Screening films with (11-20) faces by surface energy

The aim is to find, among 14 films with (11-20) faces, one whose surface energy comes to 1.323 J/m², within 0.080 J/m². I ran SevenNet-l3i5 in SevenNet for one candidate at a time. For reference, this table shows the mean nearest-neighbour distance of each candidate from earlier calculations.

```
candidate          crystal structure   film  mean nearest-neighbour distance (Å)
SnPbSe2(11-20)                  R-3m  8.7 Å                               2.8188
GaIn2SbAs2(11-20)               P3m1  6.6 Å                               2.5938
CoNi2Si6(11-20)                P-3m1  7.6 Å                               2.3176
ScZnAlO4(11-20)                  R3m  4.8 Å                               1.8861
Ga2InSb2As(11-20)               P3m1  6.6 Å                               2.5999
NaCrSe2(11-20)                  R-3m  3.7 Å                               2.5524
GeSn2C(11-20)                   P3m1  5.9 Å                               2.2111
CoRuSi2Sb2(11-20)                R3m  8.3 Å                               2.3928
HfWC(11-20)                     P3m1  7.7 Å                               2.1144
LaAgO2(11-20)                   R-3m  5.7 Å                               2.1194
TiTaAlC(11-20)                 P-3m1  7.7 Å                               2.2577
Cu2Pt(11-20)               CdI2 type  4.0 Å                               2.4863
In3AsP2(11-20)                  P3m1  4.2 Å                               2.5500
Mn2CoIrGe2(11-20)              P-6m2  6.2 Å                               2.4805
```

Among films with (11-20) faces, the earlier calculations mostly pair a larger mean nearest-neighbour distance with a lower surface energy. I applied this rule only to films with (11-20) faces when choosing the next candidate.

The first candidate was GeSn2C(11-20). Its surface energy came out as 0.077 J/m². That is too low, so I moved to a crystal with a smaller mean nearest-neighbour distance: ScZnAlO4(11-20), at 1.8861 Å. It gave 1.264 J/m². That matches the target of 1.323 J/m² within the tolerance, which makes this crystal the one sought. The search took two runs.